### The volume per atom of Sr4As2O (I4/mmm) as a function of strain along [110] under uniaxial stress

I looked for the strain along [110] under uniaxial stress at which Sr4As2O (I4/mmm) has a volume per atom of 26.463 Å³, allowing 0.030 Å³ either way, and used PET-OMAD-S in UPET 0.3.1 for every run. The available settings are -1.5, 0, +1.5 and +3 %. No runs are possible between or beyond these values.

The first run, at 0 %, gave 26.698 Å³. The current value is too high. Stretching a crystal usually gives it more volume, so I chose -1.5 % as the next setting. It gave 26.484 Å³. Since this lies within the tolerance, no further runs were needed. The search took two runs in total.